The target is a density of states near the Fermi level of 0.343 states/eV per atom for Zr2NCl (P-6m2), with a tolerance of 0.005 states/eV per atom, and the setting to be varied is the biaxial strain in the (0001) plane. The calculations are done with RPBE in Quantum ESPRESSO 7.5. All structures entering these calculations had previously been relaxed with PBE. For this question, the available settings are -1.2, 0, +1.2 and +2.4 %. Runs at any setting in between cannot be made.

The initial run is made at +2.4 % and gives 0.444 states/eV per atom. With the first run at an extreme setting and its value too high, all remaining choices lay on one side. Of these, 0 % was taken next. Its result was 0.369 states/eV per atom. The last two runs define a straight line that crosses the target at about -0.8 %. Of the available settings, -1.2 % is closest, and it yields 0.340 states/eV per atom. This is close enough to the target to end the search, which took three runs in total.